**Screening crystals of two elements by maximum zone-centre phonon frequency without LO shift**

We search 15 crystals of two elements for a maximum zone-centre phonon frequency without LO shift of 441 cm⁻¹ within 10 cm⁻¹, computing one candidate at a time with PET-OMat-S in UPET.

For each candidate we already know the mean nearest-neighbour distance from previous calculations, as the table shows.

```
candidate  structure  mean nearest-neighbour distance (Å)
BiO2            C2/c                               2.1503
ZnAg       CsCl type                               2.7577
V3Si           Pm-3n                               2.4202
ZnTe        wurtzite                               2.6774
Co3Pb2          R-3m                               2.5773
GaPd2          P-62m                               2.6173
Cu3Pt7            C2                               2.6930
MgAu3       P6_3/mmc                               2.8957
TaAl         WC type                               2.8653
Cu2Pd5          C2/m                               2.6677
TaGe2         P6_222                               2.6795
MnPd7           Cmmm                               2.7449
CoCu            Pmm2                               2.4769
CdP4        P4_12_12                               2.3006
PtSi2       fluorite                               2.5264
```

Earlier results for crystals of two elements show that a larger mean nearest-neighbour distance mostly goes with a lower maximum zone-centre phonon frequency without LO shift. We use this to choose the next candidate. The search begins with Co3Pb2. The calculation yields a maximum zone-centre phonon frequency without LO shift of 206 cm⁻¹. To raise the value, you take CdP4, with a smaller mean nearest-neighbour distance (2.3006 Å), and obtain 441 cm⁻¹. That matches the target of 441 cm⁻¹, and the search ends after two runs.